Calculations with PBE+D3(BJ) in SIESTA 5.4.2 are used to find the thickness of a film with (10-10) faces that brings the minimum direct gap of CdSe (wurtzite) to 1.381 eV, within 0.020 eV. The structures entering these calculations are those obtained earlier by relaxation with PBEsol. Calculations can be done at 7.4, 11.2, 14.9 and 18.6 Å and at no other setting.

At 18.6 Å, the first run gives 1.185 eV.

A value that is too low at the outermost setting leaves a single direction open. The search therefore continues with 14.9 Å and obtains 1.268 eV.

The last change went the right way without reaching the target. Continuing to 11.2 Å gives 1.389 eV.

This is within the tolerance, and the search ends.